I looked for the strain along [100] under uniaxial stress at which MnCoNi2 (Pmmm) has a volume per atom of 10.438 Å³, within 0.010 Å³. The runs used PBEsol in VASP 6.6.1. Keep in mind that the settings are limited to -3.6, -2.4, -1.2 and 0 %.

I started at 0 %. That gave 10.652 Å³. We are too high at this point. It is known that stretching a crystal usually gives it more volume. That points to -1.2 %, which gives 10.585 Å³. Drawing a straight line through the last two points gives about -3.8 %. The closest I could run was -3.6 %, which gave 10.442 Å³. This lies within the tolerance of the target. The search took three runs.

All runs are in the table below, first to last.

| strain (%) | volume per atom (Å³) |
|---|---|
| 0 | 10.652 |
| -1.2 | 10.585 |
| -3.6 | 10.442 |